Which of the 10 crystals that contain bismuth has a shear modulus of 29.1 GPa, give or take 2.0 GPa? I checked one candidate at a time with PBEsol calculations in VASP.

The table below collects the formation energy of the candidates from earlier calculations.

```
candidate,structure,formation energy (eV/atom)
Al3BiO6,C2,-2.517
CaAlBiO,P6_3mc,-1.514
TlBiTe2,R-3m,-0.275
ScInBi2O6,R-3,-1.927
InCdBiTe,R3m,-0.138
NbBiO4,I4_1/amd,-2.112
Na3CaBiSe4,P-43m,-0.807
K2NbBiO6,Fm-3m,-1.914
YBiO3,P3m1,-2.427
PtBi,NiAs type,-0.264
```

The guide here was a trend from earlier results for crystals that contain bismuth, in which a higher formation energy mostly comes with a lower shear modulus.

YBiO3 came first and gave 41.2 GPa. Too high, so I picked ScInBi2O6, whose formation energy of -1.927 eV/atom is higher. Its result was 55.9 GPa. Contrary to the rule of thumb, ScInBi2O6 ended up further from the target, so other things besides the formation energy matter too. Since the result was too high, I moved to a crystal with a higher formation energy, Na3CaBiSe4 (-0.807 eV/atom), and got 6.2 GPa. The last two results, joined by a straight line, point to a formation energy of about -1.323 eV/atom. Among those left, CaAlBiO is closest with -1.514 eV/atom. Its result was 29.6 GPa. That matches the target of 29.1 GPa, so the search among the crystals ended here after four runs.